## Searching crystals that contain silicon for a given formation energy

The question is which of 8 crystals that contain silicon has a formation energy of -0.64 eV/atom, within 0.03 eV/atom. I calculated the formation energy with PBE in VASP 6.6.1, one candidate at a time.

Earlier calculations give the following volume per atom for the candidates:

| candidate | structure | volume per atom (Å³) |
|---|---|---|
| Si3Pb3Sb8 | Pm | 33.47 |
| Si2Sn3C3 | Amm2 | 18.54 |
| Ba3Ni4Si16 | I4/mmm | 17.60 |
| Si3Ge5 | P-43m | 22.35 |
| ZrVSi2 | Pmc2_1 | 15.67 |
| YNi2Si | P6_3/mmc | 14.78 |
| Si3Ge3Sn2 | R3m | 25.37 |
| Co3AuSi6 | R-3m | 13.74 |

The earlier results for crystals that contain silicon point to a trend: a larger volume per atom mostly goes along with a higher formation energy. That's what guides the choice here.

The first calculation is for Si3Ge5. It gives 0.02 eV/atom. Too high. Moving to a smaller volume per atom, the next candidate is YNi2Si (14.78 Å³), which gives -0.68 eV/atom. A straight line through the last two results puts the target at a volume per atom of about 15.21 Å³. Of the candidates left, ZrVSi2 is closest (15.67 Å³), and it gives -0.56 eV/atom. After three runs, I have to report that the search came up empty. The results and the search rule both point to a volume per atom somewhere between 14.78 Å³ and 15.67 Å³, and there's no untried candidate in that interval. YNi2Si's value of -0.68 eV/atom was the nearest we got.